On the biaxial strain in the (0001) plane at which ScInN2 (R-3m) attains a set band gap

The biaxial strain in the (0001) plane is to be found at which ScInN2 (R-3m) has a band gap of 1.44 eV, within 0.01 eV. Calculations are done with r2SCAN in the unnamed code. Only the settings -1, 0, +1 and +2 % can be used for runs.

First, +2 % is tried, giving 1.55 eV. An extreme setting was used first and produced a result above the target. Only one side of the range is left to search. 0 % gave 1.43 eV. This is within the tolerance of the target, and the search ends. For exactly 1.44 eV, interpolation gives about +0.17 %.